Tuning the lattice parameter a of Al2GaBN4 (Pm) by pressure

The pressure required for Al2GaBN4 (Pm) to have a lattice parameter a of 4.7715 Å, within a tolerance of 0.0040 Å, is found through a series of PET-OMat-S calculations in UPET 0.3.1. Runs can be carried out at 0, 3, 6 and 12 GPa, and at no other setting.

At 0 GPa, the initial run gives 4.8555 Å. Physical reasoning fixes the next step. The present value is too high, and pressure usually shortens the lattice parameters, so the search continues with 3 GPa, giving 4.8332 Å. By a linear estimate through the last two points, the target lies at about 11.3 GPa. The next run therefore uses 12 GPa and gives 4.7730 Å. This satisfies the tolerance, which concludes the search.